Among 15 crystals of space group Amm2, a crystal with a mean nearest-neighbour distance of 1.615 Å within 0.040 Å is sought. The candidates are calculated one after another with LDA in CP2K.

The following table gives the mean atomic mass of every candidate, which is known in advance.

| candidate | mean atomic mass (u) |
|---|---|
| Si5C7 | 18.7 |
| Si7Sn | 39.4 |
| Al2In2Sb3As | 90.5 |
| AlGaIn2AsN3 | 55.4 |
| InBN2 | 38.4 |
| InB5As6 | 51.5 |
| Al3InSb4 | 85.4 |
| Sn2SeS | 87.1 |
| Al3InP4 | 40.0 |
| AlCuSe2 | 62.1 |
| Al2In2As3P | 67.4 |
| Al3InAs4 | 61.9 |
| AlB5As6 | 44.2 |
| Ti3Al4Mo3 | 53.9 |
| Mg6SnSb | 48.3 |

In earlier results for crystals of space group Amm2, crystals with a higher mean atomic mass were mostly found to have a larger mean nearest-neighbour distance, and this was taken into account in choosing the next candidate.

A value of 1.978 Å is found for the first candidate, InB5As6.

The value is too high, and InBN2, having a lower mean atomic mass of 38.4 u, is therefore examined. It gives 1.589 Å.

The target of 1.615 Å is reached within the tolerance, and the search was completed after two runs with this crystal.